## Finding the pressure that sets the minimum direct gap of SiSe2 (Ibam)

Worked exercise: using PBEsol in the unnamed plane-wave code, determine the pressure for which the minimum direct gap of SiSe2 (Ibam) equals 0.75 eV to within 0.05 eV. Only the settings 0, 0.3, 0.7, 1.5, 3, 5, 7.5, 10 and 15 GPa can be computed. Intermediate values are not available.

A first calculation at 0.7 GPa yields 1.58 eV. Too high so far. To learn which way the value moves, we add a run at 0.3 GPa, which yields 1.64 eV.

A straight line through the last two runs reaches the target at about 6.23 GPa. The nearest available setting is 5 GPa, which gives 1.38 eV. The straight line through the last pair of points crosses the target at about 16.39 GPa, so the next run is at 15 GPa, the nearest setting. It yields 0.72 eV. This meets the target of 0.75 eV within the tolerance, and the search ends after four runs.